Among 12 crystals of space group P3m1, we seek one whose minimum direct gap equals 1.629 eV within 0.080 eV. The minimum direct gap is computed with PBEsol in VASP, for a single candidate per run. The following table gives, for each candidate, the mean nearest-neighbour distance as found in earlier calculations.

| candidate | mean nearest-neighbour distance (Å) |
|---|---|
| ScBi3O6 | 2.2828 |
| B2AsP | 1.9873 |
| Cd4Hg2SeS5 | 2.5410 |
| LaYTe3 | 3.1166 |
| Mg5CdSe6 | 2.5779 |
| Al5Ga5C6N2 | 1.9461 |
| BeCd5Se3S3 | 2.4641 |
| KLaMgH6 | 2.0612 |
| Zn3Cd2HgS6 | 2.3970 |
| HgPb2Te2Se | 2.8849 |
| Zn5CdSe2S4 | 2.3498 |
| Zn5Hg3SeS7 | 2.3718 |

To guide the choice, we rely on a trend seen in earlier results for crystals of space group P3m1: where the mean nearest-neighbour distance is larger, the minimum direct gap is mostly smaller.

For Zn3Cd2HgS6, the first candidate, the minimum direct gap is 0.676 eV. Since we are below the target, we move to a smaller mean nearest-neighbour distance. B2AsP, at 1.9873 Å, gives 2.381 eV. The last two results, on a straight line, point to a mean nearest-neighbour distance of roughly 2.1680 Å. Among those left, KLaMgH6 is closest (2.0612 Å). Result: 2.810 eV. KLaMgH6 does not follow the rule of thumb: its result lies further from the target. This shows that the mean nearest-neighbour distance is not all that matters. The search continues. Since we are above the target, we move to a larger mean nearest-neighbour distance. Zn5Hg3SeS7, at 2.3718 Å, gives 0.272 eV. From a linear estimate through the two most recent results, the target should lie at a mean nearest-neighbour distance of about 2.2057 Å. The next candidate is ScBi3O6, with 2.2828 Å, and it gives 1.647 eV. This crystal is therefore the one we were looking for, and the search ends after five runs.